# Search over biaxial strain in the (111) plane for a target volume per atom in SiC (zinc blende)

The aim is to determine the biaxial strain in the (111) plane for which SiC (zinc blende) attains a volume per atom of 10.478 Å³, within a tolerance of 0.030 Å³. The calculations are carried out in VASP with rSCAN. Calculations are available only at the following settings: 0, +1, +2 and +3 %.

A first calculation at 0 % returns 10.281 Å³. So far the result is too low. It is known that stretching a crystal usually gives it more volume. The search therefore moves to +1 %, which yields 10.469 Å³. This lies within the tolerance around the target of 10.478 Å³, and the search ends after two runs.